At which biaxial strain in the (001) plane does the volume per atom of Cu2SnS3 (Cc) come to 18.59 Å³, within a tolerance of 0.05 Å³? Calculations with LDA, carried out in CP2K 2026.2, are used to answer this. Runs were possible at -2, -1, 0, +1 and +2 % only, and the discussion below is confined to these settings.

The search begins at 0 %, where the result is 19.01 Å³.

At −2 %, the calculation gives 18.56 Å³. This setting was selected because the preceding value was too high and because stretching a crystal usually gives it more volume. With this result, the target of 18.59 Å³ is met within the tolerance, and the search concludes after two runs.